## Looking among crystals of space group P6_3/mmc for a set density

The search covers 11 crystals of space group P6_3/mmc, looking for a density of 4.4 g/cm³ give or take 0.2 g/cm³. Each candidate is calculated in turn, with r2SCAN+D3(BJ) in the unnamed code.

Each candidate's mean atomic mass is known beforehand. The values are as follows.

| candidate | mean atomic mass (u) |
|---|---|
| VSe2 | 69.63 |
| LiCuS | 34.18 |
| Ti3GeC2 | 40.04 |
| VTe2 | 102.05 |
| NaTaO2 | 58.98 |
| WSe2 | 113.93 |
| Cu3Sn | 77.34 |
| SnS2 | 60.94 |
| Ru3Mo | 99.79 |
| NbSe2 | 83.62 |
| AlS | 29.52 |

In earlier results for crystals of space group P6_3/mmc, the density was mostly higher where the mean atomic mass was higher. This rule, limited to crystals of space group P6_3/mmc, informs the selection.

1. For VSe2, the first candidate, the density is 5.7 g/cm³.
2. Too high. The next candidate should have a lower mean atomic mass, so SnS2 (60.94 u) is tried. It gives 4.5 g/cm³.

The crystal matches the target of 4.4 g/cm³, so no further crystals need checking.